Calculations with SevenNet-l3i5 in SevenNet were used to find the share of Sn replaced by Ge that brought the lattice parameter a of HfSn3O8 (C2/m) to 9.1917 Å, within 0.0300 Å. We could run the calculations at 0, 33.3, 66.7 and 100 %, and at no other settings.

The series began at 0 %, with a result of 9.6712 Å. The first run had used a setting at one end of the range, and its result was too high. Only settings on one side were left, so 33.3 % came next. It gave 9.4565 Å.

A straight line through the last two runs reached the target at about 74 %. The nearest available setting was 66.7 %, which gave 9.2079 Å. That met the target within the tolerance. The search was closed after three runs.